# Among crystals of four elements: a crystal with a target formation energy

The search is among 12 crystals of four elements. The target is a formation energy of −3.60 eV/atom, within 0.10 eV/atom. Calculations are made singly, with r2SCAN in VASP. Earlier work provides mean nearest-neighbour distance for each candidate, as listed in the following table.

| candidate | structure | mean nearest-neighbour distance (Å) |
|---|---|---|
| La2MgTiO6 | R-3 | 2.0556 |
| AlIn6As2P5 | I4mm | 2.6280 |
| KLaRu2O6 | Imm2 | 2.0804 |
| AlBPN | Pmm2 | 1.7877 |
| GeBi2Te2Se2 | I-4m2 | 2.9210 |
| BaIn2AgIr | I4mm | 2.8675 |
| Cd8TeSe4S3 | P3m1 | 2.6037 |
| Al2In2Sb3N | Cmm2 | 2.3196 |
| AlGaAsP | P3m1 | 2.3930 |
| Ca6SiSnO2 | Fm-3m | 2.5818 |
| NaPb2BiO6 | P4mm | 2.1433 |
| CaTi2PbO6 | P4/mmm | 2.0976 |

Earlier results are available for crystals of four elements. They show that those with a larger mean nearest-neighbour distance mostly have a higher formation energy, and the candidates are chosen accordingly.

The first candidate is Ca6SiSnO2. Its formation energy comes out as −1.72 eV/atom. This is too high. So a crystal with a smaller mean nearest-neighbour distance is taken next: La2MgTiO6, with 2.0556 Å. It gives −3.63 eV/atom. This crystal is accordingly the one looked for, and no further crystals are examined.